Tuning the band gap of GaAsP2Se6 (P2_1) by biaxial strain in the (100) plane

Looking for the biaxial strain in the (100) plane that gives GaAsP2Se6 (P2_1) a band gap of 0.47 eV (within 0.01 eV). Using PBEsol in VASP. The available settings are -2, -1, 0, +1 and +2 %. Nothing in between can be run.

At 0 % the value is 0.42 eV.

Too low. One run does not show which way to go. Second run at −1 %: 0.38 eV.

By a straight line through the last two points, the target lies at about +1.3 %. The run at +1 %, the closest setting available, gives 0.47 eV.

That is within the tolerance. We stop here.